### Thickness of a film with (11-20) faces as a means to set the ionisation energy of AlAs (wurtzite)

The question is at which thickness of a film with (11-20) faces the ionisation energy of AlAs (wurtzite) reaches 5.504 eV, within 0.020 eV. Calculations with PBE in VASP answer it. Runs are available only at 4, 8.1, 12.1 and 16.2 Å.

At 16.2 Å, the first run gives 5.309 eV. Too low a result at the end of the range leaves only one direction open. The first run gave such a result. The next run therefore uses 8.1 Å. It yields 5.505 eV. This lies close enough to the target of 5.504 eV. The search stops after two runs.